The question here is which of 13 crystals of space group Cmc2_1 has a longitudinal speed of sound of 3.763 km/s, to within 0.200 km/s. We calculate the longitudinal speed of sound for one candidate at a time with PET-MAD-S 1.6 in UPET 0.3.1. The table below gives the mean atomic mass of each candidate, which is already known.

```
candidate,mean atomic mass (u)
GeSn3C2,75.46
SrZnF4,38.17
Mg3Se2S,43.82
SiGe3Sn2,80.57
Si2Ge3Sn,65.46
Si3Ge2C,40.25
Mg2AsN3,27.59
Ba2YScSe5,89.26
Si3GeC2,30.15
Ba2SnAs2,108.64
Li2S3,22.01
Si2P2O,26.82
K2SeS2,44.26
```

Among crystals of space group Cmc2_1, a higher mean atomic mass has mostly gone with a lower longitudinal speed of sound in earlier results. We use this to choose the next candidate. Starting with Ba2SnAs2, the result is 3.316 km/s. The value falls short of the target, which points to a lower mean atomic mass. The next candidate is Ba2YScSe5, with 89.26 u, giving 3.812 km/s. That matches the target of 3.763 km/s, and the search stops after two runs.